## Identifying, among crystals of space group R-3m, a crystal with the required density

The question is which of 15 crystals of space group R-3m has a density of 12.298 g/cm³, to within 0.300 g/cm³. The density is calculated for one candidate at a time with VASP 6.6.1 at the r2SCAN level.

The candidates, together with their mean atomic mass, already known, are set out below.

| candidate | mean atomic mass (u) |
|---|---|
| K3Ag3As2 | 73.8 |
| Rb2ZnSeSO6 | 40.3 |
| LiAuCl2 | 68.7 |
| Nb2CN | 53.0 |
| SrP2C | 40.4 |
| GeSnN2 | 54.8 |
| ZnPtO2 | 73.1 |
| Hf2Nb2CN3 | 74.6 |
| TaNbCN | 75.0 |
| Zn2Al3InO8 | 32.5 |
| WMoC2 | 76.0 |
| YInN2 | 57.9 |
| WB2 | 68.5 |
| KBiTe2 | 125.8 |
| AgBiTe2 | 143.0 |

Earlier results for crystals of space group R-3m show that those with a higher mean atomic mass mostly have a higher density, and this guides the choice of candidate.

Starting with ZnPtO2, one obtains a density of 10.635 g/cm³.

This is too low, so a crystal with a higher mean atomic mass is taken next: WMoC2, whose mean atomic mass is 76.0 u. It gives 12.098 g/cm³.

This is the crystal that was sought, and the search ends after two runs.